# Reaching a target density in ZrHfCo4Si4 (C2/m) by adjusting the strain along [100] under uniaxial stress

This section asks what strain along [100] under uniaxial stress brings the density of ZrHfCo4Si4 (C2/m) to 7.772 g/cm³. A tolerance of 0.006 g/cm³ applies, and the calculations use PBEsol in GPAW. The accessible settings are limited to 0, +1, +2 and +3 %.

A first run at 0 % gives 7.806 g/cm³. Because stretching a crystal usually lowers its density, the search can respond to a value that is too high in a definite way. It continues with +1 %. That run gives 7.771 g/cm³.

This meets the target of 7.772 g/cm³ within the tolerance. Two runs were needed in total. Interpolation between the calculated points gives about +0.97 % for a value of exactly 7.772 g/cm³.